# Crystals of three elements: screening by mean nearest-neighbour distance

Which of 11 crystals of three elements has a mean nearest-neighbour distance of 2.52 Å, within 0.03 Å? The mean nearest-neighbour distance is calculated with PBEsol in VASP 6.6.1, one candidate at a time. Known values of mean atomic mass for all candidates:

```
candidate	mean atomic mass (u)
ScVN2 (R-3m)	31
GeSn5C4 (R3m)	71
TiCr4C5 (R-3m)	32
Na2SnAs2 (Ibam)	63
Sn4Te3S5 (Cm)	85
Sc2BN3 (Immm)	24
Be4SO3 (Imma)	15
ZrSi3C4 (Amm2)	28
CsW2S6 (Fd-3m)	77
ZrNi4Pd (F-43m)	72
Hf3NbC4 (Pm-3m)	85
```

In earlier results for crystals of three elements, those whose mean atomic mass is higher mostly have a larger mean nearest-neighbour distance. The selection follows this rule, restricted to crystals of three elements.

1. GeSn5C4 comes first and gives 2.23 Å.
2. The next candidate, Sn4Te3S5, has a higher mean atomic mass of 85 u and gives 2.67 Å.
3. The last two results, joined by a straight line, point to a mean atomic mass of about 80 u. Of the remaining crystals, CsW2S6 (77 u) is nearest, with 2.52 Å.

The search stops here, since this crystal meets the target. Total: three runs.